Using VASP 6.6.1 at the PBEsol level, we search for the pressure at which the density of SnPbSeS (R3m) equals 7.10 g/cm³ within 0.02 g/cm³. In the present work, only the settings 0, 1, 2 and 3 GPa were accessible to calculation.

At 0 GPa, the first result is 6.98 g/cm³.
The value obtained so far is too low. Since pressure raises the density, the next run used 2 GPa, which gave 7.21 g/cm³.
A straight line through the last two runs reaches the target at approximately 1.0 GPa. The nearest available setting, 1 GPa, gives 7.10 g/cm³.
This value lies within the tolerance, and the search therefore ends after three runs.